Among 9 crystals of three elements, we look for one whose effective hole mass is 2.5 mₑ, allowing 0.1 mₑ. Each candidate's effective hole mass is calculated in turn using PBE in VASP 6.6.1. The geometries were taken from an earlier relaxation with LDA, a method different from the one used here.

Earlier calculations provide the minimum direct gap for each of the candidates, which we collect in the table below.

| candidate | structure | minimum direct gap (eV) |
|---|---|---|
| Al2AsP | P3m1 | 1.82 |
| ZrTi3O8 | Cmmm | 2.14 |
| Ga2AsP | P3m1 | 0.77 |
| TiSiO4 | Cmmm | 1.12 |
| W2Pb3O9 | R-3c | 2.95 |
| Ga2BP3 | Cc | 1.49 |
| ScInN2 | Pmmn | 2.04 |
| Zr3Si5C8 | P-4 | 0.38 |
| TaNbO5 | Pmc2_1 | 2.77 |

For crystals of three elements, earlier results indicate that the minimum direct gap and the effective hole mass mostly rise together, with a larger minimum direct gap going with a larger effective hole mass. We let this guide the search.

For the first candidate, TaNbO5, the calculation gives 5.1 mₑ. Since the result is above the target, we turn to a crystal with a smaller minimum direct gap, namely Ga2BP3 (1.49 eV). It gives 0.3 mₑ. Taking the last two results as points on a straight line places the target at a minimum direct gap near 2.08 eV. With 2.04 eV, ScInN2 is the nearest remaining candidate. It gives 0.6 mₑ. Since the result is below the target, we turn to a crystal with a larger minimum direct gap, namely ZrTi3O8 (2.14 eV). It gives 2.5 mₑ. This is the crystal we were looking for, so the search ends here after four runs.